Target: a density of states near the Fermi level of 0.42 states/eV per atom for CdSnSe2 (P-6m2), to within 0.01 states/eV per atom. Variable: pressure. Calculations: rVV10, the unnamed code. Calculations are available only at 0, 1.5, 3 and 6 GPa.

Run 1: 0 GPa, result 0.35 states/eV per atom. The value from the first run, taken at the outermost setting, was too low. This left one side of the range open, and 3 GPa was tried next, with the result 0.42 states/eV per atom. This satisfies the tolerance for the target value 0.42 states/eV per atom, and the search ends after two runs.